Using the biaxial strain in the (0001) plane to bring the maximum atomic spin moment of Fe4Si3Ge (R3) to a chosen value

We used Quantum ESPRESSO with PBE to work out which biaxial strain in the (0001) plane gave Fe4Si3Ge (R3) a maximum atomic spin moment of 1.103 μB, allowing 0.006 μB either way. Only the settings 0, +1, +2 and +3 % are admissible for the calculations.

We started at 0 % and got 1.063 μB. That first run, at the outermost setting, gave a value that was too low. Nothing lay past it, so we went the other way to +1 %, and the result was 1.087 μB. Going by a straight line through the two latest results, the target sat at roughly +1.7 %. The closest setting on offer was +2 %, which came out at 1.115 μB. We ran out of settings without a match. The neighbouring settings +1 % and +2 % bracketed 1.103 μB, yet both results missed the tolerance. Of the two, +2 % came closest, at 1.115 μB. Drawing a straight line between them put the target at roughly +1.6 %.

To keep track, we put all of those runs into one table, in the order we ran them.

```
strain (%)  max. spin moment of an atom (μB)
0                                      1.063
1                                      1.087
2                                      1.115
```